## Finding the thickness of a film with (110) faces at which Ba3ZnN2O (P4/mmm) reaches a set electron affinity

Calculations with PBEsol in the unnamed plane-wave code determine at which thickness of a film with (110) faces the electron affinity of Ba3ZnN2O (P4/mmm) reaches 1.463 eV, to within 0.040 eV. Calculations are available only at 5.7, 8.6, 11.5 and 14.4 Å.

Run one, at 14.4 Å: 2.149 eV. An extreme setting was tried first and returned a value above the target. The search continues on the one side left, with 11.5 Å, which gives 1.993 eV.

That moved toward the target but fell short, so the search continues to 5.7 Å, which gives 1.438 eV. The value falls within the tolerance, and no further runs are needed.